# Control of density of states near the Fermi level in ScNi (CsCl type) by share of Sc replaced by Al

For ScNi (CsCl type), the share of Sc replaced by Al is sought at which the density of states near the Fermi level equals 0.53 states/eV per atom to within 0.01 states/eV per atom. Each run uses LDA in ABINIT. The crystal structures were relaxed beforehand with PBEsol. The available settings are limited to 0, 33.3, 66.7 and 100 %.

The search begins at 0 %, with a result of 0.70 states/eV per atom. The value from the first run, at the end of the range, is too high. The search therefore continues on the one remaining side with 33.3 %, which yields 0.65 states/eV per atom. The change was in the right direction, though too small, so 66.7 % is tried next, with 0.53 states/eV per atom. This meets the target of 0.53 states/eV per atom within the tolerance, and no further runs are needed.